# Setting the density of AlBN2 (P-6m2) by means of the pressure

Calculations with GPAW 26.7.0 at the PBE+D3(BJ) level were used to find the pressure for which the density of AlBN2 (P-6m2) lies within 0.01 g/cm³ of 2.40 g/cm³. I could run the calculations only at the following settings: 0, 0.5, 1, 1.5 and 2 GPa.

The first run, at 0 GPa, gave 2.25 g/cm³. It is known that pressure raises the density. Because the current value was too low, this pointed to 1 GPa as the next setting, and the run there gave 2.33 g/cm³. According to a linear estimate, the target lies at about 1.87 GPa. The run at 2 GPa, as close to this as the settings allow, gave 2.40 g/cm³. Since this value lies within the tolerance, no further runs were needed, and the search took three runs in total.